## Finding the share of S replaced by Se that gives SiS2 (I-42d) a wanted formation energy

Here we search for the share of S replaced by Se that gives SiS2 (I-42d) a formation energy of −0.46 eV/atom, within 0.01 eV/atom, using PBE in GPAW 26.7.0. Keep in mind that runs can be done at 0, 25, 50, 75 and 100 % and nowhere in between.

We start at 25 % and get −0.57 eV/atom. This is below the target, but one point does not give a direction. A second run at 0 % gives −0.63 eV/atom. A linear estimate from the last two runs points to about 71 %, so we run at 75 %, the closest setting, and get −0.47 eV/atom. The search is done: 75 % gives −0.47 eV/atom, close enough to −0.46 eV/atom. It took three runs.